Crystals of space group P4/mmm: matching a target elastic constant C11

Target: an elastic constant C11 of 225 GPa, within 10 GPa. The candidates are 15 crystals of space group P4/mmm. Their elastic constant C11 is calculated one by one with PET-OMat-S in UPET.

The mean nearest-neighbour distance of every candidate is known from earlier calculations. It is listed below.

\begin{tabular}{lr}
\hline
candidate & mean nearest-neighbour distance (Å) \\
\hline
Mg6Zn2PN & 2.409 \\
YHfN2 & 2.345 \\
Co2IrRu & 2.585 \\
Li2InSb & 2.981 \\
FeNi6Pt & 2.497 \\
SrYFe2O5 & 2.126 \\
Mn2FeNi & 2.477 \\
Zn2CdNi & 2.615 \\
Hg2Pd & 2.842 \\
Cs2MgPbBr6 & 3.013 \\
Co2AgIr & 2.656 \\
NiCu2Pt & 2.599 \\
NiPd2Sn & 2.789 \\
Mn2PdIr & 2.662 \\
La2ZnSiO6 & 2.008 \\
\hline
\end{tabular}

Earlier results for crystals of space group P4/mmm show a trend. Those with a larger mean nearest-neighbour distance mostly have a lower elastic constant C11. This guides the choice. The rule applies only to crystals of space group P4/mmm. Zn2CdNi is calculated first. Its elastic constant C11 is 112 GPa. The value falls short. A smaller mean nearest-neighbour distance should help. YHfN2 has 2.345 Å and gives 373 GPa. A straight line through the last two results puts the target at a mean nearest-neighbour distance of about 2.498 Å. Of the remaining candidates, FeNi6Pt comes nearest, at 2.497 Å. It gives 265 GPa. Drawn straight through the last two results, the line meets the target near 2.553 Å in mean nearest-neighbour distance. Co2IrRu comes nearest of the rest, at 2.585 Å. The value is 347 GPa. The value for Co2IrRu lies further off than before. Other things besides the mean nearest-neighbour distance matter. The search proceeds. Since the result was too high, we chose NiCu2Pt, with a larger mean nearest-neighbour distance of 2.599 Å. It gave 228 GPa. This is the crystal sought. The search is complete.